The aim is to find, among 13 films that contain lanthanum, one with an ionisation energy of 5.860 eV, give or take 0.100 eV. Candidates are calculated one by one with PBEsol in VASP 6.6.1. For every candidate, earlier calculations provide the band gap, listed below.

| candidate | crystal structure | film | band gap (eV) |
|---|---|---|---|
| La2S2O(010) | Pnma | 4.1 Å | 2.66 |
| La2SeO2(11-20) | P-3m1 | 8.1 Å | 2.16 |
| KLaC2O6(100) | Pmn2_1 | 10.2 Å | 3.56 |
| La3Ga3S2O7(100) | – | 8 Å, S at the surface | 1.75 |
| LaAgO2(11-20) | R-3m | 7.6 Å | 2.53 |
| Ba2LaTaO6(010) | C2/m | 9.1 Å | 2.12 |
| LiLa2TaO6(010) | P2_1/c | 11.5 Å | 3.49 |
| LaY3O6(010) | Cm | 5.5 Å | 2.51 |
| La2CdSnO6(001) | P2_1/c | 9.0 Å | 1.93 |
| LaLuCO(11-20) | R3m | 5.3 Å | 0.15 |
| La2O3(10-11) | P-3m1 | 8.9 Å | 1.35 |
| La2Si3N4O3(100) | P-42_1m | 3.9 Å | 2.66 |
| La2FeS2O2(010) | C2/m | 3.9 Å | 0.26 |

Earlier results for films that contain lanthanum show that those with a larger band gap mostly have a higher ionisation energy, which helps guide the choice.

The search opens with La2O3(10-11), and the result is 2.350 eV. Since the value falls short, we turn to KLaC2O6(100), with a larger band gap of 3.56 eV. The result is 5.873 eV. That matches 5.860 eV closely enough, so this crystal is the one.